A target band gap among crystals that contain gallium

The question is which of 12 crystals that contain gallium has a band gap of 5.33 eV, within 0.20 eV. We calculate the band gap with HSE03 in VASP, one candidate at a time. We took the structures as relaxed with PBEsol and then ran the calculations on them.

The mean atomic mass of every candidate is known in advance, so here it is.

| candidate | mean atomic mass (u) |
|---|---|
| Ga2InN3 (Immm) | 49.38 |
| AlGaCdS4 (I-4) | 48.19 |
| AlGa2InAs4 (P-4m2) | 72.62 |
| Y2ScGaN4 (P2/m) | 43.56 |
| MgSc2Ga2CdO8 (Pm) | 35.29 |
| GaAsO4 (P3_121) | 34.77 |
| GaAlSb2 (Cm) | 85.06 |
| Ga2AsP (R3m) | 61.34 |
| Ga4Bi2SbP (I-42m) | 106.20 |
| ScGaN2 (P4/mmm) | 35.67 |
| ScAlGa2O6 (R-3) | 30.74 |
| Al2Ga5SbAs6 (R3m) | 69.56 |

Earlier results for crystals that contain gallium show that those with a higher mean atomic mass mostly have a smaller band gap. That gives us a way to choose the next candidate. The first candidate is AlGa2InAs4, which gives 1.14 eV. The result is below the target, so we pick a crystal with a lower mean atomic mass, namely ScAlGa2O6 at 30.74 u, and get 5.29 eV. Since the result is within the tolerance of the target value, this is the crystal we wanted.